# Search for the thickness of a film with (110) faces at which InN (zinc blende) reaches a target electron affinity

The target is an electron affinity of 4.54 eV for InN (zinc blende), with an accepted deviation of 0.01 eV. The required thickness of a film with (110) faces is found from a series of revPBE+D3(BJ) calculations in GPAW 26.7.0. The geometries are those obtained from an earlier relaxation with PBEsol. Calculations can be performed only at 5.3, 7.1, 8.8 and 10.6 Å.

The search is started at 7.1 Å, where 4.43 eV is found. Because a single run gives no indication of how the setting should be changed to raise the value, a second run is performed at 5.3 Å. The result is 4.32 eV.

To reverse the last change, which led away from the target, the next run is placed at 10.6 Å. The result is 4.58 eV. Since the results at 7.1 Å and 10.6 Å bracket the target, a run at 8.8 Å is carried out next and yields 4.54 eV. This is within the tolerance around the target of 4.54 eV, and the search is ended after four runs.